Using PBEsol in the unnamed code, we look for the share of I replaced by Br at which CrI3 (single layer) has a formation energy of -0.93 eV/atom, give or take 0.02 eV/atom. The workflow can run calculations only at 0, 16.7, 66.7, 83.3 and 100 %.

At 16.7 %, the first calculation gives -0.66 eV/atom. The value is too high. With only one run we cannot tell the direction, so we try 83.3 % next and get -0.87 eV/atom. Still short of the target after a step in the right direction, we go on to 100 %. The result is -0.93 eV/atom. Since this is close enough to -0.93 eV/atom, within the tolerance, no further runs are needed. The search took three runs in total.